Selecting a crystal from crystals that contain gallium by its basal-plane lattice thermal conductivity at 300 K

We search 10 crystals that contain gallium for a crystal with a basal-plane lattice thermal conductivity at 300 K of 60.9 W/(m K), accepting deviations up to 2.0 W/(m K). Each candidate is calculated separately with PBEsol in VASP. Earlier calculations provide the Debye temperature for every candidate, and these values are collected in the table below.

\begin{tabular}{lrr}
\hline
candidate & structure & elastic Debye temperature (K) \\
\hline
Al2GaN3 & P3m1 & 776.4 \\
Zn2GaCuS4 & I-42m & 361.9 \\
Ga2InAsP2 & P3m1 & 342.8 \\
Al2GaIn2Sb5 & R3m & 230.7 \\
AlGa4P5 & R3m & 447.9 \\
Al4GaAs5 & I-4 & 368.2 \\
GaB2As3 & P3m1 & 479.5 \\
GaInN2 & I-42d & 472.9 \\
ScAl2GaN4 & R3m & 880.4 \\
Ga2InSb2As & I-4m2 & 239.8 \\
\hline
\end{tabular}

The choice of candidate follows a trend seen in earlier results for crystals that contain gallium: where the Debye temperature is higher, the basal-plane lattice thermal conductivity at 300 K is mostly higher as well.

1. We begin with Al2GaN3, and the calculation gives 157.0 W/(m K).
2. Because the last result is too high, we move to Ga2InAsP2, whose Debye temperature of 342.8 K is lower. The calculation yields 31.6 W/(m K).
3. The straight line through the last two results hits the target near 444.1 K in Debye temperature. Of the crystals left, AlGa4P5 is nearest, with 447.9 K. It comes out at 59.8 W/(m K).

Since the value falls inside the tolerance, the search ends here with this crystal as the one sought.